### A survey of crystals of three elements in pursuit of a target minimum direct gap

The task is to find, among 15 crystals of three elements, one whose minimum direct gap equals 1.97 eV to within 0.10 eV. Candidates are calculated one after another with r2SCAN+D3(BJ), using GPAW. The geometries were not optimised in these calculations but taken from an earlier relaxation with PBE+D3(BJ).

Each candidate's mean atomic mass is known from the outset and appears in the table below.

| candidate | structure | mean atomic mass (u) |
|---|---|---|
| In4Se3S | Pm | 91.0 |
| Al2SeS | R3m | 41.2 |
| Bi2Te2Se | R-3m | 150.4 |
| InCuCl4 | R-3m | 53.4 |
| In2SeS | P-3m1 | 85.2 |
| GaIn3Se4 | P3m1 | 91.3 |
| CuAuBr2 | P-4m2 | 105.1 |
| AlB3N4 | Pmm2 | 14.4 |
| Al2SeS | P2_1/m | 41.2 |
| K3HI2 | P4/mmm | 62.0 |
| AgBiO2 | P4mm | 87.2 |
| InAuCl4 | R-3m | 75.6 |
| InH3O3 | P2_1/c | 23.7 |
| GaInTe2 | P6_3mc | 109.9 |
| Hg3TeS2 | C2 | 132.2 |

In crystals of three elements, as earlier calculations show, a higher mean atomic mass mostly coincides with a smaller minimum direct gap. The search takes this tendency as its guide.

The search starts with K3HI2, which gives 4.04 eV. Too high, then. Moving to a higher mean atomic mass leads to Hg3TeS2 (132.2 u), for which the calculation returns 0.90 eV. A linear estimate from the last two results gives a mean atomic mass of about 108.3 u. GaInTe2 is nearest among those left. Its mean atomic mass is 109.9 u, and it gives 0.59 eV. Here the rule of thumb fails: GaInTe2 moves the result away from the target, showing that the mean atomic mass does not tell the whole story. The search carries on. Since the value is too low, the next candidate should have a lower mean atomic mass. In2SeS, with 85.2 u, gives 0.97 eV. Since the value is too low, the next candidate should have a lower mean atomic mass. InAuCl4, with 75.6 u, gives 1.94 eV. This is the crystal the search was meant to find, and it took five runs to reach it.